Using PBE+D3(BJ) in GPAW, we calculate the effective electron mass of 11 crystals of four elements one by one until we find a value within 0.01 mₑ of 0.33 mₑ. For each candidate we already have the minimum direct gap from previous calculations, as listed here:

```
candidate   structure  minimum direct gap (eV)
GeSn3Se4S4       P3m1                    0.552
MgHg2SeS2       I-4m2                    0.347
LiBiSCl2         Cmcm                    2.455
W3MoSe2S6        P3m1                    1.106
Sn4TeSe4S3       P3m1                    0.685
AlCuBr2Cl2         Cm                    1.549
GeSn3SeS7        P3m1                    0.744
TaReMo2S8        Pmm2                    1.397
AgBiSCl2         Cmcm                    1.114
Al3SbAsP           Cm                    0.874
LiYPCl            R3m                    2.301
```

For crystals of four elements, previous results indicate that the effective electron mass mostly rises with the minimum direct gap: a larger minimum direct gap tends to mean a larger effective electron mass. The choice of candidate follows this trend. Run 1: W3MoSe2S6, giving 0.68 mₑ. That is above the target, so the next candidate should have a smaller minimum direct gap: MgHg2SeS2, whose minimum direct gap is 0.347 eV. It gives 0.06 mₑ. According to a straight line through the two most recent results, the target corresponds to a minimum direct gap of about 0.678 eV. The candidate closest to this value is Sn4TeSe4S3, with 0.685 eV, and it produces 0.32 mₑ. This is close enough to the target, and the search among the candidates ends here after three runs.